## Which of the crystals of two elements has the wanted density

The question here is which of 10 crystals of two elements has a density of 2.33 g/cm³, within 0.20 g/cm³. The density is calculated with revPBE+D4 in VASP, one candidate at a time.

Each candidate's mean atomic mass is known in advance and appears in the table below.

```
candidate,structure,mean atomic mass (u)
WO3,P4/nmm,58
PbSe,CsCl type,143
HgTe,zinc blende,164
Ta2N,CdI2 type,125
NiSi2,fluorite,38
PbO2,fluorite,80
PbTe,CsCl type,167
WS2,P6_3/mmc,83
NaCl,CsCl type,29
GaP,wurtzite,50
```

In earlier results for crystals of two elements, the density was mostly higher when the mean atomic mass was higher. The next candidate is chosen with this in mind.

1. The search begins with WS2, and the result is 8.14 g/cm³.
2. The result lies above the target, so the search moves to a lower mean atomic mass. NaCl, at 29 u, gives 2.25 g/cm³.

That matches the target of 2.33 g/cm³, so this crystal is the one sought.